The study seeks the pressure at which ScNbO4 (P-4m2) has a change in volume per atom of -2.611 %, within 0.300 %. We run PBEsol in SIESTA to find it. Runs are available at 5, 10, 15 and 20 GPa and at no other setting.

The search begins at 10 GPa, which gives -4.673 %. Too low so far. Lacking a direction from a single run, we calculate at 15 GPa and obtain -6.588 %.

The last two runs define a straight line that hits the target at about 4.6 GPa. We calculate at the nearest available setting, 5 GPa, which gives -2.474 %. With this the search reaches -2.611 % within the tolerance and stops.